Share of Zn replaced by Cd required for a target lattice parameter c in MgZn2TeSe2 (Cmc2_1)

For MgZn2TeSe2 (Cmc2_1), runs with PBEsol in VASP were used to locate the share of Zn replaced by Cd that gives a lattice parameter c of 6.867 Å ± 0.020 Å. The search is restricted to the computed settings, namely 0, 25, 50, 75 and 100 %.

A first calculation at 50 % gives 6.982 Å. Being too high, the result calls for a second run. With no direction known from one run, 75 % is chosen, giving 7.069 Å.

A straight line through the last two runs reaches the target at about 17 %. The nearest available setting is 25 %, which gives 6.904 Å. The previous step approached the target without reaching it. A run further on, at 0 %, yields 6.825 Å. Between the adjacent settings 0 % and 25 % the result passes 6.867 Å, but neither setting gives a value within the tolerance. The best available is 25 %, which gives 6.904 Å. Interpolating linearly between the two suggests that the target would be reached near 13 %.